Finding the pressure that gives NaI (rock salt) a target lattice parameter a

At which pressure does the lattice parameter a of NaI (rock salt) reach 6.4072 Å, within 0.0090 Å? I answer this with SevenNet-l3i5 calculations in SevenNet. I can give results for 0, 0.5, 1 and 1.5 GPa only, since these are the settings at which runs are possible.

My first run is at 0 GPa and yields 6.5347 Å. The value so far is too high. Since pressure usually shortens the lattice parameters, I moved to 0.5 GPa, which gave 6.4676 Å. The last two runs, joined by a straight line, point to about 0.95 GPa. I take 1 GPa as the nearest setting and obtain 6.4090 Å. It meets the target of 6.4072 Å within the tolerance, so I made no further runs.